**Screening crystals of space group Amm2 for effective electron mass**

Which of 13 crystals of space group Amm2 has an effective electron mass of 0.59 mₑ, within 0.03 mₑ? The effective electron mass is calculated with r2SCAN in the unnamed code, one candidate at a time.

The following values of band gap come from earlier calculations on the candidates.

| candidate | band gap (eV) |
|---|---|
| SnP2H5CI3 | 1.32 |
| CsLaHf2O6 | 3.90 |
| Al2In2BiP3 | 0.44 |
| PbP2H5CI3 | 1.12 |
| Ga4In4As3P5 | 1.00 |
| Al2In2SbP3 | 1.00 |
| BaHf2PbO6 | 4.22 |
| NbPb2BiO6 | 2.02 |
| Ga4As3P | 1.23 |
| Ba2Sr2RuMoO8 | 0.32 |
| RbLuTi2O6 | 2.80 |
| ScPb2SbO6 | 1.74 |
| GeP2H5CI3 | 1.13 |

The choice among crystals of space group Amm2 is guided by earlier results. Within crystals of space group Amm2, a larger band gap mostly comes with a larger effective electron mass.

SnP2H5CI3 comes first and gives an effective electron mass of 0.33 mₑ. The result falls short of the target. NbPb2BiO6, whose band gap is larger at 2.02 eV, follows and gives 0.59 mₑ. This crystal meets the target of 0.59 mₑ, so the search stops here.